# Finding the number of layers that gives HfSe2 (CdI2 type) a chosen band gap

The goal is to find the number of layers that gives HfSe2 (CdI2 type) a band gap of 0.41 eV, within 0.01 eV. Calculations with PBE in GPAW 26.7.0 are used for this. A relaxation with PBE+D3(BJ) was done first. The calculations here use the resulting structures. Runs are possible only at the following settings: 1, 2, 3 and 4 layers.

At 1 layer, the first run gives 0.52 eV. A value above the target at the end of the range leaves only one direction open. The run with 2 layers comes next and gives 0.42 eV. The target of 0.41 eV is met within the tolerance. The search took two runs.